Finding the pressure that gives Mg2SeS (P3m1) a chosen band gap

Wanted is the pressure at which the band gap of Mg2SeS (P3m1) comes to 2.86 eV, give or take 0.03 eV. The answer comes from calculations with LDA in FLEUR. All calculations start from structures relaxed with PBE. The available settings are limited to 0, 2, 4 and 6 GPa.

The first run, at 0 GPa, gives 2.50 eV. The first run used a setting at one end of the range. Its value was too low. Only settings on one side remain. The next run uses 4 GPa. It gives 2.81 eV.

The result is still short of the target, though it moved the right way. The next run, at 6 GPa, gives 2.94 eV. The settings 4 GPa and 6 GPa are neighbours. The target 2.86 eV lies between their results. Neither result is within the tolerance. The closest is 4 GPa, with 2.81 eV. A straight line between the two results reaches 2.86 eV at about 4.8 GPa.